At what strain along [001] under uniaxial stress does the volume per atom of Sr3Fe2Br2O5 (I4/mmm) reach 16.49 Å³, within 0.01 Å³? Calculations with PBE+D3(BJ) in VASP 6.6.1 were used to find out. Bear in mind that we can only look at 0, +0.75, +1.5 and +2.25 %, since those are the settings for which runs can be done here.

The first run, at 0 %, gives 16.40 Å³. The value so far is too low. Since stretching a crystal usually gives it more volume, the next setting to try is +0.75 %, which gives 16.49 Å³. The search is finished: the result lies within the tolerance, reached in two runs.